**Setting the estimated Vickers hardness of Al3GaSb4 (P-43m) by share of Sb replaced by As**

Target: an estimated Vickers hardness of 5.0 GPa for Al3GaSb4 (P-43m), within 0.1 GPa. Setting: share of Sb replaced by As. Method: r2SCAN in VASP. The available settings are limited to 0, 25, 50, 75 and 100 %.

We start at 100 %, which gives 6.9 GPa.

Run one used an extreme setting, and its value was too high. That leaves settings on one side only, and 50 % comes next, giving 5.8 GPa.

Using a straight line through the two latest runs, the estimate is about 14 %. The nearest setting available is 25 %. Result: 5.4 GPa.

Right direction, but still short of the target. The next run is further along, at 0 %, and gives 4.9 GPa.

This result is within tolerance, and the search is done.

By interpolation, the setting for exactly 5.0 GPa would be about 5.0 %.